I want to find the share of Ti replaced by V at which TiS2 (rutile) has a lattice parameter c of 3.40 Å, to within 0.01 Å. The runs use r2SCAN in the unnamed plane-wave code. For reference, the settings that can be run are 0, 25, 50, 75 and 100 %. Values in between cannot be computed directly.

The run at 100 % comes out at 3.20 Å. The value from the first run, taken at an end of the range, was too low. The settings left to try all lie on the same side of it. Of these, 75 % is next, with a result of 3.26 Å. A linear estimate from the last two points puts the target near 17 %. I run at 25 %, the closest setting, and get 3.40 Å. With this result inside the tolerance, the search is complete after three runs.